Setting the minimum direct gap of Si2GeSn3N8 (Pm) by biaxial strain in the (001) plane

At what biaxial strain in the (001) plane does the minimum direct gap of Si2GeSn3N8 (Pm) reach 0.993 eV, within 0.010 eV? Calculations with PBEsol in GPAW 26.7.0 answer this. Runs are possible only at -3.6, -2.4, -1.2 and 0 %.

At 0 %, the result is 1.216 eV. The value from the first run is too high. That run used an extreme setting, so every remaining setting lies on one side. We try -2.4 % next and get 1.098 eV. The linear estimate from the last two runs is about -4.5 %. We take -3.6 %, the nearest available, and obtain 0.993 eV. This is within the tolerance. The search ends.